For Co3NiSi4 (P2_1), the mean nearest-neighbour distance should reach 2.315 Å, give or take 0.001 Å. The setting varied is the biaxial strain in the (100) plane, and each run uses PBE in VASP. Runs are available only at the following settings: 0, +1.5, +3 and +4.5 %.

Starting at 0 %, the calculation gives 2.326 Å.

Since the first value, taken at one end of the available settings, was too high, the remaining candidates all lie on a single side. Next comes +3 %, and it gives 2.315 Å.

This is close enough to 2.315 Å, so no further runs are needed.